## Tuning the lattice parameter b of Ag5PS4Cl2 (Amm2) by share of Cl replaced by I

Calculations with PBE in VASP are used to determine the share of Cl replaced by I at which Ag5PS4Cl2 (Amm2) has a lattice parameter b of 11.2908 Å, within 0.0050 Å. Calculations are available only at 0, 25, 50, 75 and 100 %, so the question can be answered only for these settings.

Starting at 100 %, the calculation returns 11.3243 Å. Because the opening run at the extreme end of the range already produced a value above the target, the search could move in one direction only. At 75 % the result was 11.2939 Å. In total two runs were needed, as this result falls within the tolerance.